So, for Ti2AlCu (P4/mmm): which biaxial strain in the (001) plane brings its strain normal to the plane to -0.5 %, to within 0.1 %? We'll work it out with PBEsol, using GPAW. We can only run it at -1, -0.5, +0.5 and +1 %, so those are the settings to pick from.

Starting at +1 %, we get -1.2 %. So far the result is too low. The physics helps here: a crystal that is stretched in a plane usually gets thinner across it. Following that, we pick -0.5 %, which comes out at 0.6 %.

A straight line through the last two runs hits the target at about +0.42 %. The nearest setting we can use is +0.5 %, which gives -0.6 %. This result meets the target within the tolerance, and with three runs made, we're finished.